Among 9 crystals of space group Amm2, a crystal with a bulk modulus of 205 GPa within 4 GPa is sought. The candidates are calculated one after another with PET-OMat-S in UPET. For each candidate, the mean nearest-neighbour distance obtained in earlier calculations is given in the table below.

```
candidate     mean nearest-neighbour distance (Å)
Mn5Fe3Pt8                                  2.7005
FeNiCu5Pt                                  2.5455
TiNbAl3PtRu4                               2.5841
Th2FeReB8                                  2.0110
Ba2AlSb                                    3.2471
ZrMnNi2                                    2.5046
ZrNbZn2                                    2.6613
Ni3Ru7                                     2.5804
Ta2Co4Si3Ge                                2.3329
```

In earlier results for crystals of space group Amm2, crystals with a larger mean nearest-neighbour distance were mostly found to have a lower bulk modulus, and this was taken into account in choosing the next candidate. Calculation of Ni3Ru7 as the first candidate yields 262 GPa. The result lies above the target. Accordingly, Mn5Fe3Pt8, whose mean nearest-neighbour distance of 2.7005 Å is larger, is calculated next and gives 169 GPa. A straight line through the last two results places the target at a mean nearest-neighbour distance of about 2.6540 Å. Of the remaining candidates, ZrNbZn2 comes nearest (2.6613 Å) and gives 110 GPa. Against the expected trend, ZrNbZn2 gives a value further from the target. Evidently the mean nearest-neighbour distance is not the sole factor, and further candidates are examined. To raise the result, a crystal with a smaller mean nearest-neighbour distance is selected: TiNbAl3PtRu4 (2.5841 Å). Its calculation yields 203 GPa. This crystal meets the target within the tolerance and is thus the one being looked for.